Question: which of 13 crystals of space group Cc has a band gap of 3.7 eV, within 0.2 eV? Method: r2SCAN in GPAW 26.7.0, one candidate per run.

Each candidate is listed below with its mean atomic mass, which is already known.

| candidate | mean atomic mass (u) |
|---|---|
| AlAgSeS | 61.5 |
| Si3Ge4Sn | 61.7 |
| SrCaInPd2 | 91.1 |
| ZrSiN2O | 32.7 |
| ZrTi3Si4 | 43.4 |
| Si5GeN8 | 23.2 |
| SiGeN2O | 28.9 |
| TiSiO4 | 23.3 |
| SnSeS | 76.6 |
| AlIn2N3 | 49.8 |
| Mg2VInO6 | 31.0 |
| Cu2HgSiTe3Se | 102.2 |
| GaCuHg2Se3S | 100.4 |

Among crystals of space group Cc, those with a higher mean atomic mass mostly have a smaller band gap. The search uses this as a guide.

First candidate: SiGeN2O, with a band gap of 4.5 eV. Above the target. The search turns to ZrSiN2O, whose mean atomic mass is 32.7 u, a higher value. Its result is 3.8 eV. That is close enough to 3.7 eV. This crystal is the one looked for.